# Matching a target effective electron mass within crystals of space group R-3m that contain nitrogen

The target is an effective electron mass of 0.171 mₑ, within 0.020 mₑ, among 11 crystals of space group R-3m that contain nitrogen. We evaluate the candidates singly with PBEsol in GPAW 26.7.0.

The table below lists the band gap of every candidate from earlier calculations.

```
candidate   band gap (eV)
MgGeN2                2.4
Ba2NCl                0.9
Zr3Hf3N8              0.6
ZrSi3Ge2N8            0.7
MgSnN2                1.9
Zr2Si3GeN8            2.2
Zr5HfN8               0.5
Zr3Sn3N8              1.8
MgCN2                 3.7
ZnSiN2                2.2
Ge5SnN8               1.3
```

Earlier results for crystals of space group R-3m that contain nitrogen show that those with a larger band gap mostly have a larger effective electron mass. This guides the choice of candidates.

The first candidate is MgGeN2, and its effective electron mass comes out as 0.394 mₑ. Since the value lies above the target, we choose a smaller band gap and calculate Ge5SnN8 (1.3 eV), which gives 0.177 mₑ. This crystal meets 0.171 mₑ, and the search concludes.